## Finding the right biaxial strain in its plane for a chosen minimum direct gap in MgCl2 (single layer)

The question here is which biaxial strain in its plane brings the minimum direct gap of MgCl2 (single layer) to 7.00 eV, within 0.01 eV. We answer it with r2SCAN calculations in VASP. The possible settings are -0.5, 0, +0.5 and +1 %. Runs at other values are not an option.

A first calculation at +0.5 % yields 7.03 eV.

The value is above the target, and it is not yet clear which way the setting should change. At +1 % the result is 7.00 eV. This meets the target of 7.00 eV within the tolerance, so no further runs are needed. In all, the search took two runs.